Progress report: pressure and the lattice parameter c of AlP (wurtzite)

My target is a lattice parameter c of 6.2576 Å for AlP (wurtzite), with a tolerance of 0.0080 Å. I vary the pressure and calculate each setting with rSCAN in VASP. For this question I am limited to the settings 0, 2, 4 and 8 GPa, and I cannot place runs between them.

At 0 GPa I get 6.3405 Å. The value so far was too high. Since pressure usually shortens the lattice parameters, I moved to 4 GPa, on the side this points to, and obtained 6.2575 Å. This result lies within the tolerance, and I ended the search at this point.